We seek the strain along [010] under uniaxial stress that brings the volume per atom of Al5P4N (Imm2) to 18.288 Å³, within 0.010 Å³, using PBE calculations in VASP 6.6.1. The admissible settings are -1.6, -0.8, 0, +0.8 and +1.6 %, and no others.

First run, at 0 %: 18.353 Å³. The value so far is too high. Since stretching a crystal usually gives it more volume, the next setting is -0.8 %, on the side this indicates. It gives 18.288 Å³. The target is 18.288 Å³, and this result is within the tolerance. Total: two runs.